The aim was an electron affinity of 4.66 eV for Sb4Te5Se (single layer), to within 0.03 eV, by adjusting the biaxial strain in its plane. The calculations used PBE in VASP. Calculations can only be run at the following settings: 0, +0.5, +1 and +2 %.

At 0 %, the calculation gives 4.43 eV. Since the starting point was an extreme setting and the result was too low, the search can only move in one direction. The next candidate is +0.5 %, and it yields 4.51 eV.

A straight line through the last two runs reaches the target at about +1.44 %. The nearest available setting is +1 %, which gave 4.58 eV. Linearly, the target would be reached at about +1.57 %. The nearest setting available is +2 %, and it yields 4.72 eV. The target of 4.66 eV falls between the results obtained at the neighbouring settings +1 % and +2 %. Neither is within the tolerance, so no setting is found. The closest result is the one for +2 %, namely 4.72 eV. A linear estimate between the two points gives about +1.57 %.